The pressure is sought at which MgS (P6_3mc) has a volume per atom of 22.5 Å³, with a tolerance of 0.1 Å³. Calculations with PBE in SIESTA decide the question. Calculations are available only at the following settings: 0, 1.5, 3, 4.5 and 6 GPa.

At 0 GPa the calculation yields 23.6 Å³. Present result: too high. Relevant relation: pressure lowers the volume per atom. Next setting: 1.5 GPa. Result at 1.5 GPa: 23.0 Å³. Assuming a straight line through the last two results, the target lies near 2.7 GPa. The run is made at the closest available setting, 3 GPa, and gives 22.5 Å³. With this result the target of 22.5 Å³ is reached within the tolerance, and the search stops.